Setting the uniaxial stress of ScIn2N3 (Cmc2_1) through the strain along [001] under uniaxial stress

The aim here is to find the strain along [001] under uniaxial stress at which ScIn2N3 (Cmc2_1) has a uniaxial stress of −0.63 GPa, within 0.10 GPa, using PBE calculations in GPAW 26.7.0. Only the settings -1, -0.5, +0.5 and +1 % are available for runs in this workflow.

At −1 %, the initial run yields −1.15 GPa.
At this point the result is too low. It is known that more stretching needs more tensile stress, so the search moves to −0.5 %, obtaining −0.59 GPa.
As this falls within the tolerance, the search is complete after two runs.
Interpolated between runs, the exact value of −0.63 GPa corresponds to about −0.536 %.